Among 8 crystals of three elements, we look for one with a reflectance at 589 nm of 18.59 %, to within 0.30 %. Calculations use TASK in VASP, one candidate per run. Before these calculations, the structures were relaxed with r2SCAN.

From earlier calculations, the minimum direct gap of each candidate is already known:

| candidate | structure | minimum direct gap (eV) |
|---|---|---|
| Si3Sn3N8 | Pm | 2.671 |
| Ti3Bi4O12 | I4/mmm | 3.170 |
| LaSeO | Cmce | 2.123 |
| LaSO | Cmce | 2.882 |
| W3MoO12 | I4mm | 1.037 |
| PbTiO3 | cubic perovskite | 2.424 |
| Ta2ZnO6 | P4_2/mnm | 4.012 |
| LaAlO3 | R-3c | 5.260 |

We choose candidates with one rule in mind: in earlier results for crystals of three elements, those with a larger minimum direct gap mostly had a lower reflectance at 589 nm. For PbTiO3, the first crystal calculated, the reflectance at 589 nm is 20.83 %. That result is too high, so a crystal with a larger minimum direct gap comes next: Ti3Bi4O12, whose minimum direct gap is 3.170 eV. It gives 18.77 %. This crystal meets the target, and the search ends after two runs.